**Locating a target mean nearest-neighbour distance for CoTe2 (single layer) by varying the biaxial strain in its plane**

To find the biaxial strain in its plane that brings the mean nearest-neighbour distance of CoTe2 (single layer) to 2.521 Å within 0.001 Å, a series of PET-OMAD-S calculations was run in UPET. Calculations are, however, available only at -1, 0, +1 and +2 %, so the answer must be drawn from these settings alone.

A first calculation at +2 % produces 2.533 Å. Because stretching a crystal usually moves its atoms apart, a value that is too high indicates which side of the range to explore. The next run, at +1 %, yields 2.529 Å. Taking the last two results to lie on a straight line gives an estimate of about -1.0 %, and the run is made at the nearest available setting, -1 %. It gives 2.521 Å. The result lies within the tolerance, so no further runs are needed.